LDA calculations in Quantum ESPRESSO 7.5, one candidate at a time, are used to find which of 12 crystals that contain beryllium has a minimum direct gap of 2.431 eV to within 0.100 eV. Earlier calculations give the volume per atom of each candidate:

<table>
<tr><th>candidate</th><th>structure</th><th>volume per atom (Å³)</th></tr>
<tr><td>BeH2</td><td>rutile</td><td>5.416</td></tr>
<tr><td>CaBe2P2</td><td>P-3m1</td><td>15.150</td></tr>
<tr><td>MgBe2As2</td><td>P-3m1</td><td>15.261</td></tr>
<tr><td>Be2C</td><td>antifluorite</td><td>6.468</td></tr>
<tr><td>NaBeP</td><td>P6_3/mmc</td><td>16.192</td></tr>
<tr><td>CaBe3O8</td><td>R-3</td><td>7.465</td></tr>
<tr><td>BeSe</td><td>NiAs type</td><td>14.092</td></tr>
<tr><td>BaBeSe2</td><td>P3m1</td><td>27.385</td></tr>
<tr><td>BeS</td><td>zinc blende</td><td>13.773</td></tr>
<tr><td>LiBeAs</td><td>P4/nmm</td><td>13.657</td></tr>
<tr><td>BeCdNCl</td><td>P3m1</td><td>16.319</td></tr>
<tr><td>ZnBeS2</td><td>P-4m2</td><td>16.106</td></tr>
</table>

In earlier results for crystals that contain beryllium, volume per atom and minimum direct gap mostly move in opposite directions: a larger volume per atom goes with a smaller minimum direct gap. The next candidate is chosen on that basis.

Starting with Be2C: 4.111 eV.

Above target. Next is BeS, with a larger volume per atom of 13.773 Å³: 5.484 eV.

The rule of thumb fails for BeS: its result moved away from the target. So volume per atom is not the only factor. The search goes on. To bring the value down, BaBeSe2 is chosen for its larger volume per atom (27.385 Å³). Result: 1.440 eV.

To bring the value up, BeCdNCl is chosen for its smaller volume per atom (16.319 Å³). Result: 0.498 eV.

The result for BeCdNCl moved away from the target, against the rule of thumb. Volume per atom is not all that counts. The search continues. To bring the value up, BeSe is chosen for its smaller volume per atom (14.092 Å³). Result: 2.422 eV.

That is within the tolerance around the target of 2.431 eV, so this crystal is the answer. The search took five runs.